Calculations with r2SCAN in VASP were made one candidate at a time to find which of 15 films that contain selenium had an ionisation energy of 5.878 eV, with a tolerance of 0.070 eV. For each candidate, the mean nearest-neighbour distance was available from previous calculations, as the table shows.

```
candidate          crystal structure    film  mean nearest-neighbour distance (Å)
TlSe(101)                     I4/mcm  10.8 Å                                 2.76
SnSe(001)                  rock salt  12.0 Å                                 2.71
MgHgSe2(11-20)                   R3m   4.3 Å                                 2.53
MgSe(11-20)                 wurtzite  10.5 Å                                 2.52
CdPbTeSe(11-20)                  R3m   8.5 Å                                 2.73
Sn2Pb3Se4S(11-20)                R3m   8.5 Å                                 2.77
Zn3SeS2(11-20)                  P3m1   7.7 Å                                 2.30
Cd5Se2S3(010)                     Cm   4.2 Å                                 2.49
Zn2TeSe(11-20)                  P3m1   6.3 Å                                 2.45
ZnCdSe2(010)                  Pmc2_1   7.2 Å                                 2.50
SrSe(110)                  rock salt  11.0 Å                                 3.06
Cd5SeS4(100)                    Imm2   8.3 Å                                 2.50
Cd3Te2Se(010)                   Imm2   6.7 Å                                 2.70
PbSe(001)                  rock salt   6.2 Å                                 2.80
Ag4TeSe(010)                      Pc   8.7 Å                                 2.64
```

For films that contain selenium, earlier work had found that the ionisation energy tended to be lower when the mean nearest-neighbour distance was larger. This served as a guide in choosing candidates. The first crystal calculated was SnSe(001). Its ionisation energy came out at 4.334 eV. As the value was below the target, Zn2TeSe(11-20) was calculated next, having a smaller mean nearest-neighbour distance, 2.45 Å. It gave 5.893 eV. With this, the crystal in question had been found, and the search concluded.